At which biaxial strain in the (001) plane does the in-plane stress of Fe4AsP (P4mm) reach -2.0 GPa, within 0.4 GPa? We answer this with SevenNet-0 calculations in SevenNet. Calculations are available only at -2.4, -1.2, +1.2 and +2.4 %.

A first calculation at +2.4 % yields 3.5 GPa.

The current value is too high, and more stretching needs more tensile stress. The search therefore moves to +1.2 %, with 1.9 GPa.

The linear estimate is about -1.7 %. Its nearest available setting, -1.2 %, returns -2.2 GPa.

With this result within tolerance, the search for -2.0 GPa ends.